**Searching crystals of space group P3m1 for a target longitudinal speed of sound**

Search over 13 crystals of space group P3m1. Target longitudinal speed of sound: 7.218 km/s within 0.200 km/s. Each candidate is a separate PET-MAD-S 1.6 calculation in UPET 0.3.1. The following table gives the volume per atom of each candidate. All values come from earlier calculations.

```
candidate	volume per atom (Å³)
Nb4As3C	15.975
K2Ge2SbP	28.574
GaInN2	13.443
CsRb2KZr2F12	17.532
AgAuPd2Sn	19.004
Y2MgAg2Sn	23.830
Cd8Te4Se3S	31.519
ScGa5N6	11.869
Si5Ge6C	19.698
InB3N4	7.953
AlIn2AsP2	24.760
Al5In3Sb8	31.467
Si4GePb	23.707
```

Guide for this search: among crystals of space group P3m1, those with a larger volume per atom mostly have a lower longitudinal speed of sound. This comes from earlier results.

1. CsRb2KZr2F12 is calculated first. It gives 3.410 km/s.
2. Too low. So the next pick has a smaller volume per atom. InB3N4, with 7.953 Å³, gives 9.076 km/s.
3. Linear estimate: volume per atom about 11.094 Å³. Closest left: ScGa5N6, at 11.869 Å³. Value: 7.172 km/s.

The target was 7.218 km/s. This crystal meets it. No further candidates are needed.